# Data for LaScO3 (P3m1): band gap against pressure

For LaScO3 (P3m1), the pressure is to be found at which the band gap equals 5.23 eV to within 0.01 eV. The question is answered by calculations with HSE06, using VASP. The geometries were taken from an earlier relaxation with r2SCAN. No settings other than 0, 2, 4 and 8 GPa were considered in the calculations.

The first run, at 0 GPa, gives 5.16 eV.

A value that was too low was obtained in the first run, which used one of the two extreme settings. The remaining candidates all lay on one side, and 4 GPa was taken next. The result was 5.23 eV.

This value lies within the tolerance, so the search was concluded after two runs.